### Searching films that contain indium for a target ionisation energy

The target is an ionisation energy of 6.2 eV, within 0.1 eV. There are 13 films that contain indium to choose from. Candidates are calculated one by one, using PBE in VASP 6.6.1. The band gap of every candidate is known from earlier calculations. Here they are.

| candidate | crystal structure | film | band gap (eV) |
|---|---|---|---|
| Ga4InAs5(100) | Imm2 | 8.3 Å | 1.036 |
| In5As4N(11-20) | R3m | 6.3 Å | 0.471 |
| AlIn2As2P(010) | Cm | 6.3 Å | 0.613 |
| In2Te3(11-20) | R-3m | 4.3 Å | 1.147 |
| InBPN(11-20) | R3m | 6.8 Å | 0.546 |
| Al2InBi2As(010) | Cm | 8.9 Å | 0.726 |
| ScAl2InO6(001) | P2_1/c | 5.1 Å | 2.183 |
| InSb(110) | zinc blende | 7.0 Å | 0.327 |
| In2BiSb(110) | – | 9 Å, Bi at the surface | 0.520 |
| GaInAsP(010) | Cm | 8.2 Å | 1.296 |
| LaInCu2O4(010) | C2/m | 3.6 Å | 1.645 |
| GaInN2(11-20) | P3m1 | 8.5 Å | 0.657 |
| GaInP2(11-20) | P3m1 | 8.1 Å | 1.661 |

Earlier results for films that contain indium show a trend. Those with a larger band gap mostly have a higher ionisation energy. This guides the choice. The first calculation is for AlIn2As2P(010). It gives an ionisation energy of 5.2 eV. This lies below the target. A larger band gap should help. GaInP2(11-20) is taken next, with a band gap of 1.661 eV. The result is 5.4 eV. Too low. The next candidate needs a larger band gap. That is ScAl2InO6(001), at 2.183 eV. Its result is 6.5 eV. The search ends here without a match. The results so far and the guiding rule place the wanted band gap between 1.661 eV and 2.183 eV. No untried candidate falls in that range. The closest result came from ScAl2InO6(001), with 6.5 eV.